The question is at which biaxial strain in the (001) plane the in-plane stress of MoSi2 (I4/mmm) reaches -13.3 GPa, within 1.0 GPa. We answer it with PBEsol calculations in GPAW. Only the settings -2.4, -1.2, +1.2 and +2.4 % can be used here, so any value in between has to be judged from these runs.

At +1.2 %, the result is 5.7 GPa. At this point the result is too high. It is known that more stretching needs more tensile stress. Following that, the next run uses -1.2 %, and the value there is -6.2 GPa.

A linear estimate from the last two runs puts the target near -2.6 %. We run at -2.4 %, the closest available setting, and get -12.9 GPa. That result is close enough to the target, and the search ends.